The goal is the isotropic strain at which Sr (diamond) has a shortest interatomic distance of 3.97 Å, to within 0.01 Å. Each run uses PBEsol in the unnamed plane-wave code. Calculations can be done for -3.85, -2.15, 0 and +0.74 % and for no other setting.

Start at 0 %. This gives 4.06 Å. The result is too high, and stretching the lattice lengthens the bonds. So -3.85 % is the next setting. It yields 3.90 Å.

A linear estimate from the last two points gives about -2.17 %. We run the closest available setting, -2.15 %, and get 3.97 Å. Close enough to the target of 3.97 Å. The search ends after three runs.